The question is at which pressure the Fermi velocity of YC2 (I4/mmm) reaches 10.18 ×10⁵ m/s, within 0.03 ×10⁵ m/s. I answered it with r2SCAN calculations in the unnamed code. I can only run the calculations at 0, 3, 6 and 12 GPa, so the answer has to come from one of those settings.

At 0 GPa the first calculation gives 9.60 ×10⁵ m/s. A run at one limit of the range gave a value that is too low. The search can only move inward from there. Next comes 6 GPa, with a result of 9.91 ×10⁵ m/s. The straight line through the last two results hits the target around 11.2 GPa. The closest setting is 12 GPa, and that gives 10.18 ×10⁵ m/s. This is close enough to 10.18 ×10⁵ m/s, so no further runs were needed.